Following the band gap of BaSrTi2O6 (R3m) as the biaxial strain in the (0001) plane changes, up to the target value

Here the task is to find which biaxial strain in the (0001) plane gives BaSrTi2O6 (R3m) a band gap of 2.06 eV, within 0.01 eV, and PBEsol calculations in Quantum ESPRESSO do the work. Now, runs can be done at -0.75, 0, +0.75 and +1.5 %, but not at any other setting.

Our opening run at 0 % yields 2.11 eV. That's above the target. Since one run can't tell us the direction, we add a run at +0.75 %, which gives 2.15 eV.

A straight line through the last two runs reaches the target at about -0.94 %. The nearest setting we can use is -0.75 %, and it gives 2.06 eV. That is within the tolerance of the target, so the search stops here.